The task is to find, among 9 crystals that contain selenium, a crystal whose effective hole mass is 0.175 mₑ to within 0.010 mₑ. Each candidate is calculated in turn with LDA, using GPAW 26.7.0. All calculations start from structures that were relaxed with r2SCAN in a previous step.

Before starting, we gather the minimum direct gap of each candidate from earlier calculations in the following table.

| candidate | minimum direct gap (eV) |
|---|---|
| Mg2GaCuSe4 (I-42m) | 0.886 |
| Mg3Zn3SeS5 (P3m1) | 1.631 |
| Zn3HgSe2S2 (Pmm2) | 0.509 |
| Pb4Se3S (P-6m2) | 1.001 |
| ZnCd3Se4 (Pm) | 0.382 |
| Be3Cd3SeS5 (P3m1) | 1.437 |
| Sc2GaInSe6 (R3) | 0.906 |
| Zn3Te2Se (Imm2) | 0.831 |
| Mg2Cd4Se3S3 (P3m1) | 0.802 |

We can guide the search with a trend seen in earlier results for crystals that contain selenium: where the minimum direct gap is larger, the effective hole mass is mostly larger as well. We start with Be3Cd3SeS5, whose effective hole mass comes out as 0.511 mₑ. Because the value is above the target, we look for a smaller minimum direct gap and take Mg2Cd4Se3S3 (0.802 eV). Its result is 0.353 mₑ. Too high. A crystal with a smaller minimum direct gap should bring us closer, so we try Zn3HgSe2S2 with 0.509 eV, which gives 0.172 mₑ. This matches the target of 0.175 mₑ, so the search stops after three runs.